# Searching crystals of four elements for a given longitudinal speed of sound

This section looks for one among 12 crystals of four elements with a longitudinal speed of sound of 4.81 km/s, within 0.20 km/s. Candidates are calculated one at a time with PET-OMAD-S in UPET 0.3.1.

Earlier calculations give the volume per atom for every candidate. They are listed below.

| candidate | volume per atom (Å³) |
|---|---|
| Ag6BiPS6 (R3) | 21.01 |
| Hf3Ti2NbN6 (C2/m) | 10.60 |
| TlBiTeSe (C2/m) | 30.92 |
| Zr3Hf3RuN7 (I4mm) | 11.35 |
| NaLi2Co3O6 (C2/m) | 8.45 |
| GaInBiAs (R3m) | 29.91 |
| K2TaPO6 (Fm-3m) | 10.48 |
| Al2GaSb2P (Cm) | 25.65 |
| TaNb2V3N6 (Amm2) | 9.44 |
| AlTlPN (Pmc2_1) | 18.02 |
| Y2ScAlN4 (R3m) | 11.97 |
| ZrHfAlN3 (I4mm) | 10.73 |

Earlier results for crystals of four elements show that those with a larger volume per atom mostly have a lower longitudinal speed of sound. This guides the choice.

1. The search begins with Hf3Ti2NbN6, which gives 6.68 km/s.
2. The value is too high. So the search moves to a larger volume per atom. The next candidate is AlTlPN (18.02 Å³), which gives 4.80 km/s.

The value is close enough to 4.81 km/s. This crystal is therefore the answer.